Which of 14 single layers has an in-plane Young's modulus of 33 N/m, within 3 N/m? I calculate the in-plane Young's modulus candidate by candidate with SevenNet-l3i5 in SevenNet.

Known values of the mean nearest-neighbour distance, from earlier calculations, for each candidate:

| candidate | mean nearest-neighbour distance (Å) |
|---|---|
| TaSbC2 | 2.1001 |
| MoSeS | 2.4618 |
| Ga5InSe6 | 2.5042 |
| TaNb3S8 | 2.4812 |
| PbIBr | 3.1497 |
| ReSeS | 2.4389 |
| WSeS | 2.4670 |
| P | 2.2276 |
| Ti3SnS8 | 2.4581 |
| AlN | 1.8177 |
| Al2BN3 | 1.5773 |
| SiTe2 | 2.7250 |
| FeBrCl | 2.5166 |
| TaSe2 | 2.6147 |

Among single layers, a larger mean nearest-neighbour distance has mostly gone with a lower in-plane Young's modulus in earlier results. I let this guide my choice. Run 1: MoSeS, with an in-plane Young's modulus of 79 N/m. The value is above the target. I move to SiTe2, whose mean nearest-neighbour distance is larger (2.7250 Å), and obtain 32 N/m. This is the crystal sought. The search is complete.